Finding a target Young's modulus among crystals of three elements

Question: which of 13 crystals of three elements has a Young's modulus of 156.62 GPa, within 8.00 GPa? Method: PET-OMAD-S in UPET 0.3.1, one candidate per run.

The table lists the mean nearest-neighbour distance of each candidate, taken from earlier calculations.

```
candidate         mean nearest-neighbour distance (Å)
GeSnPb2 (P-4m2)                                  2.80
Ga5Sb4P (R3m)                                    2.55
VW4Si10 (I4/mmm)                                 2.56
TiWSi4 (Cmme)                                    2.61
NbSnC2 (P-3m1)                                   2.12
HfSnTe4 (I-4)                                    2.74
SrCa3F8 (Pm-3m)                                  2.37
Ti2Nb4C3 (P-3m1)                                 2.15
InCuTe2 (C2/m)                                   2.82
La4TeS3 (Pm-3m)                                  3.00
Li2PdSb (F-43m)                                  2.73
In5As3N2 (R3m)                                   2.36
Pb10SeS9 (C2/m)                                  2.94
```

Among crystals of three elements, those with a larger mean nearest-neighbour distance mostly have a lower Young's modulus. The search uses this as a guide. First candidate: Ga5Sb4P, with a Young's modulus of 70.26 GPa. Too low. In5As3N2 is chosen next for its smaller mean nearest-neighbour distance of 2.36 Å. The result is 67.01 GPa. The run for In5As3N2 went the wrong way. The mean nearest-neighbour distance evidently does not settle the outcome by itself. As the result falls short of the target, the search turns to a crystal with a smaller mean nearest-neighbour distance, namely NbSnC2 (2.12 Å), and obtains 159.65 GPa. The crystal meets the target. No further candidates are needed.